# Target maximum zone-centre phonon frequency without LO shift of ScInN2 (R-3m): search over the biaxial strain in the (0001) plane

At which biaxial strain in the (0001) plane does ScInN2 (R-3m) reach a maximum zone-centre phonon frequency without LO shift of 561.60 cm⁻¹, within 1.00 cm⁻¹? This is answered with PBEsol calculations in VASP. Only the settings -0.75, 0, +0.75 and +1.5 % are available for calculation.

At 0 %, the first run yields 580.34 cm⁻¹. This is above the target. Since one run gives no direction, a second is made at −0.75 %. The result is 589.50 cm⁻¹. A straight line through the last two runs reaches the target at about +1.53 %. The nearest available setting is +1.5 %, which gives 562.28 cm⁻¹. This is within the tolerance. The search is complete.

Every run described above appears in the table below, listed in the order it was made.

\begin{tabular}{lr}
\hline
strain (\%) & max. phonon at Γ, no LO shift (cm⁻¹) \\
\hline
0 & 580.34 \\
-0.75 & 589.50 \\
1.5 & 562.28 \\
\hline
\end{tabular}